For ZrTiPb2O6 (Pmm2), the task is to find the strain along [001] under uniaxial stress at which the uniaxial stress comes to 0.24 GPa, give or take 0.03 GPa. The runs were done with PET-OMat-S in UPET. One thing to be aware of is that the setting cannot be varied freely. Runs are possible at -2, -1, +1 and +2 % and at no other values.

At −1 %, the starting point, the result is −0.27 GPa.
The current result is too low, and more stretching needs more tensile stress. Putting those two together, the next setting to try was +2 %. It gave 0.29 GPa.
The target lies between the results at −1 % and +2 %, so the next run is at +1 %, between the two. It gives 0.15 GPa.
Between +1 % and +2 % there is no setting left to try, and neither result is within the tolerance of the target. The target, 0.24 GPa, lies between them. The nearest result is that of +2 %, 0.29 GPa, and a linear interpolation puts the crossing at about +1.6 %.

Below are all the runs described above, listed in the order I made them.

\begin{tabular}{lr}
\hline
strain (\%) & uniaxial stress (GPa) \\
\hline
-1 & -0.27 \\
2 & 0.29 \\
1 & 0.15 \\
\hline
\end{tabular}